The aim is the biaxial strain in the (010) plane at which the mean nearest-neighbour distance of TiTaNbRu3 (Amm2) comes to 2.598 Å, within 0.003 Å. The runs use r2SCAN in VASP. Only the settings -3.6, -2.4, -1.2 and 0 % can be computed.

The search starts at −1.2 %, which gives 2.646 Å. So far the result is too high. Because stretching a crystal usually moves its atoms apart, the search moves to −2.4 %. The result there is 2.628 Å. Drawing a straight line through the last two points puts the target near −4.4 %. At −3.6 %, the nearest available setting, the value is 2.599 Å. The value falls within the tolerance, and no further runs are needed.